## Searching crystals that contain magnesium for a target maximum zone-centre phonon frequency without LO shift

The aim is to find, among 14 crystals that contain magnesium, one with a maximum zone-centre phonon frequency without LO shift of 854 cm⁻¹, within a tolerance of 30 cm⁻¹. The calculations use PBE in VASP and are done one candidate at a time. The following table lists the known mean atomic mass of each candidate.

\begin{tabular}{lrr}
\hline
candidate & structure & mean atomic mass (u) \\
\hline
Li2MgPbP2O8 & P-3 & 31.09 \\
MgSiO3 & R3c & 20.08 \\
MgZnPI & P3m1 & 61.89 \\
MgGa2P2 & R-3m & 45.14 \\
MgTiO3 & C2/c & 24.03 \\
MgSc4ZnO8 & F-43m & 28.39 \\
MgZr & WC type & 57.76 \\
CaMgSi & Pnma & 30.82 \\
Mg3Sn & Cu3Au type & 47.91 \\
MgH4Cl2O2 & C2/m & 14.58 \\
Mg3Zn2CdO6 & P3m1 & 34.34 \\
Mg2TiGeO6 & R3 & 26.51 \\
BaMg2As2 & P-3m1 & 67.16 \\
MgZnSe2 & P6\_3mc & 61.91 \\
\hline
\end{tabular}

The choice is guided by what earlier results show for crystals that contain magnesium: where the mean atomic mass is higher, the maximum zone-centre phonon frequency without LO shift is mostly lower.

1. Starting with Mg2TiGeO6, we obtain 679 cm⁻¹.
2. Since the value falls short of the target, MgTiO3 was taken next because of its lower mean atomic mass of 24.03 u. The result is 851 cm⁻¹.

This is the crystal we were looking for, and the search ends here.